Suppose we need MoTeS (R3m) with a lattice parameter c of 18.242 Å, within 0.020 Å. Which pressure achieves this? Calculations with PET-OMAD-S+D3(BJ) in UPET 0.3.1 will tell. Calculations are available only at the following settings: 0, 1, 2 and 4 GPa.

A first calculation at 0 GPa returns 18.324 Å.

Recall that pressure usually shortens the lattice parameters. The value so far being too high, the next run takes 2 GPa, and the result is 18.156 Å.

Drawing a straight line through the last two points gives an estimate of about 1.0 GPa. We run the nearest setting, 1 GPa, and get 18.249 Å.

Since this result is within the tolerance of the target, no further run is needed.